Target: a volume per atom of 13.768 Å³ for MgCu2 (cubic Laves), within 0.070 Å³. Calculations with PBE in Quantum ESPRESSO search over pressure. Only the settings 0, 3, 6, 9 and 12 GPa are available for runs.

The search starts at 0 GPa and gets 14.493 Å³. The value so far is too high. Since pressure lowers the volume per atom, the next run uses 6 GPa, which gives 13.725 Å³. That is close enough to 13.768 Å³, within tolerance, so no further run is made. Between runs, interpolation places exactly 13.768 Å³ near 5.66 GPa.